Searching films that contain oxygen for a target electron affinity

This search covers 15 films that contain oxygen. The goal is an electron affinity of 4.296 eV within 0.100 eV, and we calculate candidates one at a time using PBE0@PBE in GPAW 26.7.0. Before these calculations, all structures were relaxed with PBE. Below is the band gap of each candidate, as found in earlier calculations.

<table>
<tr><th>candidate</th><th>crystal structure</th><th>film</th><th>band gap (eV)</th></tr>
<tr><td>SiO2(110)</td><td>I-42d</td><td>12.5 Å</td><td>6.344</td></tr>
<tr><td>YAlO3(11-20)</td><td>R-3c</td><td>10.6 Å</td><td>6.381</td></tr>
<tr><td>BeO(100)</td><td>P4_2/mnm</td><td>4.6 Å</td><td>7.680</td></tr>
<tr><td>SrCO3(110)</td><td>Pnma</td><td>11.2 Å</td><td>5.912</td></tr>
<tr><td>ZnO(110)</td><td>zinc blende</td><td>8.2 Å</td><td>3.558</td></tr>
<tr><td>HfGeO4(001)</td><td>I4_1/a</td><td>10.6 Å</td><td>6.139</td></tr>
<tr><td>BaHgO2(11-20)</td><td>R-3m</td><td>4.2 Å</td><td>4.876</td></tr>
<tr><td>LaNbO4(001)</td><td>I4_1/a</td><td>5.9 Å</td><td>7.069</td></tr>
<tr><td>Zn3SO2(110)</td><td>Cmc2_1</td><td>5.2 Å</td><td>4.099</td></tr>
<tr><td>HfSnO4(010)</td><td>P2_1/m</td><td>5.2 Å</td><td>3.870</td></tr>
<tr><td>YTaO4(010)</td><td>P2/c</td><td>11.1 Å</td><td>6.771</td></tr>
<tr><td>Y2Si2O7(110)</td><td>C2/m</td><td>16.3 Å</td><td>6.662</td></tr>
<tr><td>CdSn2O3(100)</td><td>C2/m</td><td>13.7 Å</td><td>2.684</td></tr>
<tr><td>Ge3SeO5(001)</td><td>–</td><td>11 Å, Se at the surface</td><td>3.120</td></tr>
<tr><td>GeSnO4(010)</td><td>P2_1/c</td><td>4.7 Å</td><td>4.218</td></tr>
</table>

Earlier results for films that contain oxygen show that those with a larger band gap mostly have a smaller electron affinity, which helps choose where to look next. First up is YAlO3(11-20), with an electron affinity of 1.751 eV. Below the target. HfSnO4(010) has a smaller band gap, 3.870 eV, and gives 3.918 eV. From a straight line through the last two results, the target lies at a band gap of about 3.432 eV. The best match left is ZnO(110), with 3.558 eV, and it gives 4.316 eV. This crystal meets the requirement, which finishes the search after three runs.